Finding the right biaxial strain in the (100) plane for a target in-plane stress of CoNi3Si8 (C2/m)

For CoNi3Si8 (C2/m), which biaxial strain in the (100) plane brings the in-plane stress to 3.68 GPa, give or take 0.70 GPa? We find out by running PBEsol in VASP. Keep in mind that the runs are limited to -2, -1, +1 and +2 %.

Starting at -1 %, we obtain -3.60 GPa.

So far the result is too low. We know that more stretching needs more tensile stress. That points us to +2 %, and this run gives 6.29 GPa.

From a linear estimate, the target should lie near +1.2 %. The closest setting available is +1 %, giving 3.22 GPa.

This is within the tolerance, and no further runs are needed.